### Biaxial strain in the (0001) plane and the in-plane stress of Si2GeSn2 (R3m)

For Si2GeSn2 (R3m), the biaxial strain in the (0001) plane is varied until the in-plane stress reaches 2.1 GPa, within 0.2 GPa. Each value comes from GFN1-xTB in tblite 0.8.0. Runs are only possible at the settings -2, -1, +1 and +2 %.

We start at −2 % and obtain −2.3 GPa.

More stretching needs more tensile stress. With the value so far too low, the search continues at −1 %, which yields −1.1 GPa.

A linear estimate from the last two points puts the target near +1.7 %. We run at +2 %, the closest setting, and get 2.1 GPa.

That is close enough to the target of 2.1 GPa, and no further runs are needed.